### Search over share of Sb replaced by As for a target bulk modulus in BSb (zinc blende)

This report covers a search for the share of Sb replaced by As that gives BSb (zinc blende) a bulk modulus of 114.1 GPa within 2.0 GPa, based on PBEsol calculations in VASP. The available settings are limited to 0, 25, 50, 75 and 100 %, and no runs are possible in between.

Run 1 at 75 %: 129.2 GPa. Too high. With one point the trend is unknown, so 100 % is tried next, giving 140.9 GPa.

Fitting a straight line to the last two results puts the target near 43 %. A run at 50 %, the nearest available setting, yields 120.1 GPa. The last two runs, joined by a straight line, point to roughly 36 %. Run at 25 %: 112.7 GPa. This agrees with the target within tolerance, which ends the search.